A search of films with (110) faces for a given electron affinity

Target: an electron affinity of 4.3 eV, within 0.1 eV, among 12 films with (110) faces. Method: LDA in SIESTA, one candidate per run. The following values of band gap come from earlier calculations on the candidates.

```
candidate       crystal structure                     film  band gap (eV)
InAlN2(110)                 I-42d                    6.6 Å           1.13
CuBr(110)             zinc blende                    4.0 Å           1.98
ScInN2(110)                P4/mmm                    9.2 Å           0.20
SiC(110)              zinc blende          9.2 Å, H-capped           1.98
Hf2Sn3O10(110)                  –   7 Å, Hf at the surface           1.62
GaCuSe2(110)                I-42d                    4.0 Å           1.99
SnC(110)              zinc blende          3.6 Å, H-capped           3.12
InCuTe2(110)                I-42d                    8.7 Å           0.80
SrZnTe2(110)                    –   9 Å, Zn at the surface           0.20
CsRb2I3(110)                    –  10 Å, Rb at the surface           3.00
GaAs(110)             zinc blende                   10.0 Å           0.75
SrSe(110)               rock salt                   15.4 Å           1.80
```

The choice of candidates is guided by a trend seen in earlier results for films with (110) faces: where the band gap is larger, the electron affinity is mostly smaller.

Starting with InCuTe2(110), the calculated electron affinity is 4.0 eV. The result lies below the target, which points to a smaller band gap. The next candidate is GaAs(110), with 0.75 eV, and it gives 4.3 eV. That is within the tolerance, so this is the crystal the search was meant to find.